# Search over strain along [0001] under uniaxial stress for a wanted uniaxial stress of PbTe (NiAs type)

At which strain along [0001] under uniaxial stress would the uniaxial stress of PbTe (NiAs type) come to 0.518 GPa, within 0.100 GPa? This was determined by SCAN calculations in GPAW 26.7.0. The set of settings at which runs could be made was restricted to -2, -1, +1 and +2 %.

Starting at +2 %, the calculated value was 1.023 GPa. At this point the result was too high. It is known that more stretching needs more tensile stress. The search therefore moved to −1 %, which gave −0.520 GPa. The last two runs, joined by a straight line, pointed to about +1.0 %. At +1 %, the closest available setting, the result was 0.497 GPa. The tolerance was met at this point, and the search ended.